## Which of the crystals of three elements has the wanted density

Here 10 crystals of three elements are searched for a density of 2.8 g/cm³, within 0.2 g/cm³. PBEsol runs in GPAW 26.7.0 take them one after another.

For all candidates, the mean atomic mass is available beforehand:

\begin{tabular}{lr}
\hline
candidate & mean atomic mass (u) \\
\hline
MgSc2Al (Heusler) & 35 \\
In2CS (P3m1) & 68 \\
W3MoO12 (I4mm) & 52 \\
ZrHfIn6 (I4mm) & 120 \\
Li2Al3Ag3 (Pmmm) & 52 \\
CoSbS (Pmn2\_1) & 71 \\
Si3Ge4C (Cm) & 48 \\
Pd3Bi2Se2 (C2/m) & 128 \\
Al8SbAs7 (Pm) & 54 \\
TaNb3P4 (Pmmm) & 73 \\
\hline
\end{tabular}

For crystals of three elements, a higher mean atomic mass has mostly come with a higher density in earlier results, and the choice uses this. A first run on Li2Al3Ag3 returns a density of 5.6 g/cm³. Above target, so MgSc2Al is chosen for its lower mean atomic mass of 35 u. It yields 2.9 g/cm³. The search ends here, after two runs. This crystal is the one sought.